To find the share of Te replaced by Se that brings the mean nearest-neighbour distance of BeTe (zinc blende) to 2.2718 Å (within 0.0050 Å), I ran a series of PBE+D3(BJ)+SOC calculations with SIESTA. Only the following settings are available for the runs: 0, 25, 50, 75 and 100 %.

Starting at 100 %, the run gives 2.2264 Å. The first run already used the setting at the end of the range, and the value came out too low. That leaves only the settings on one side to try, so the next run was 75 %. It gave 2.2566 Å. The direction was right, but the change was too small. Going further, to 25 %, gives 2.3030 Å. Drawing a straight line through the last two points puts the target near 59 %. The closest setting I can use is 50 %, and it gives 2.2801 Å. This is a case where the available settings are simply too coarse. The results for the neighbours 50 % and 75 % bracket 2.2718 Å, but neither is within tolerance. The nearest is 50 %, at 2.2801 Å. A straight-line interpolation between the two suggests about 59 %.